Among 11 crystals that contain hafnium, one with a volume per atom of 9.777 Å³ is sought. The tolerance is 0.200 Å³. Candidates are calculated one after the other with r2SCAN in the unnamed code.

The table below gives the known mean atomic mass of each candidate.

```
candidate         mean atomic mass (u)
Hf2W5N7 (C2/m)                      98
ZrHf3C4 (Pm-3m)                     84
HfNbV2N4 (P3m1)                     54
HfTiGe (P4/nmm)                    100
ZrHf2TiN4 (P4mm)                    69
HfTa2Nb2C5 (Cm)                     79
HfTaSi2 (Pmmm)                     104
ZrHf2C3 (I4/mmm)                    81
Hf2AlC (R-3m)                       99
BaSc2HfO6 (R32)                     50
HfSnPb2O6 (C2/m)                    81
```

Earlier results cover crystals that contain hafnium. In them, a larger volume per atom usually accompanies a higher mean atomic mass. That trend guides which candidate comes next.

The first candidate is HfTa2Nb2C5. Its volume per atom comes out at 11.402 Å³. The result is too high. Next comes ZrHf2TiN4, with a lower mean atomic mass of 69 u. Its value is 11.289 Å³. The result is above the target. So a crystal with a lower mean atomic mass comes next: HfNbV2N4, at 54 u. It yields 9.840 Å³. This crystal is the one sought. The search ends.